The aim is to locate the biaxial strain in the (11-20) plane for which GaN (wurtzite) has a minimum direct gap of 1.39 eV, accurate to 0.04 eV, and VASP calculations at the PBEsol level serve this purpose. It should be kept in mind that the available settings are limited to 0, +1.2, +2.4 and +3.6 %.

The search begins at +1.2 %, where the result is 1.69 eV. This value is too high, and since a single run cannot show which direction to take, a second run is made at +3.6 %, giving 1.26 eV. A linear estimate based on the two latest runs gives roughly +2.9 %, and the calculation at the closest available setting, +2.4 %, returns 1.48 eV. The search thus closed without success. Between the adjacent settings +2.4 % and +3.6 % the result passes through the target of 1.39 eV, yet neither of them lies within the tolerance. The nearer is +2.4 %, which gives 1.48 eV, and linear interpolation between the two results points to a setting of about +2.9 %.